This section records a search for the biaxial strain in the (001) plane at which the density of Ba2HfTiO6 (Amm2) equals 7.09 g/cm³ to within 0.02 g/cm³. All runs used PBEsol in ABINIT 10.8.3. The answer has to come from runs at -2, -1, 0, +1 and +2 %, as I cannot run at any other setting.

My first run was at 0 %, and the result is 7.28 g/cm³. So far the value is too high. Since stretching a crystal usually lowers its density, I moved to +1 %, which gives 7.18 g/cm³.

A straight line through the two latest runs points to about +1.9 %. The nearest available setting is +2 %, where I obtained 7.08 g/cm³. I accepted this value, since it lies within the tolerance, and made no further runs.